Search among 13 crystals of four elements for a band gap of 1.08 eV, within 0.20 eV. Each candidate is calculated separately with HSE06, using the unnamed code. The geometries come from an earlier relaxation with r2SCAN.

The following table lists the mean atomic mass of the candidates, which is known beforehand.

```
candidate   structure  mean atomic mass (u)
KLaZr2O6       P4/mmm                    46
TiCd2SiO6       Fm-3m                    40
Ti3Al2RuN2       P3m1                    41
LaCuAuGe2       I-4m2                   109
Hf3TaSiGe          C2                   136
SrCdSn2P4         I-4                    70
Sc2SiGeO7          Cm                    28
In2CdGeO6       P-6m2                    51
MgAg2SnSe4      I-42m                    84
CoCuAgSn         Pmmm                    87
CsK3Na4Se4      P-43m                    55
AlGa2Sb2As       Imm2                    81
Sr2NiTeO6        Immm                    46
```

Earlier results for crystals of four elements show that those with a higher mean atomic mass mostly have a smaller band gap. This guides the choice of the next candidate.

1. AlGa2Sb2As is calculated first and gives 1.29 eV.
2. Too high, so a higher mean atomic mass is chosen: MgAg2SnSe4, at 84 u. Result: 1.02 eV.

The tolerance is met, and the search ends with this crystal.